I search for the biaxial strain in the (100) plane that gives CsPbBr2Cl (P4/mmm) a mean nearest-neighbour distance of 3.1263 Å (tolerance 0.0030 Å), calculating with r2SCAN in VASP 6.6.1. I can only run the calculations at -1.6, -0.8, 0, +0.8 and +1.6 %.

The first setting I try is 0 %. Result: 3.1442 Å.

Stretching a crystal usually moves its atoms apart. With the current value too high, that points me to −1.6 %, and the run there gives 3.1062 Å.

Taking the last two points as a straight line puts the target at roughly −0.75 %, so I go to −0.8 %, the nearest setting. It gives 3.1252 Å.

That is within the tolerance, so I stop here after three runs.